### Required biaxial strain in the (11-20) plane for a target minimum direct gap in GaAlN2 (P3m1)

This memo tracks a search on GaAlN2 (P3m1). The biaxial strain in the (11-20) plane is varied until the minimum direct gap is 2.722 eV within 0.020 eV. All runs use PBEsol+D3 in SIESTA 5.4.2. Before these calculations, the structures were relaxed with PBEsol. Runs are possible at -1, 0, +1 and +2 % only.

At +2 %, the first calculation gives 2.523 eV. Too low on the first run, which used an end setting. The remaining settings all lie on one side. Next: 0 %. Result: 2.921 eV. The last two points, joined by a straight line, hit the target near +1.0 %. Next run: +1 %. Result: 2.725 eV. The result is close enough to 2.722 eV. The search ends here, after three runs.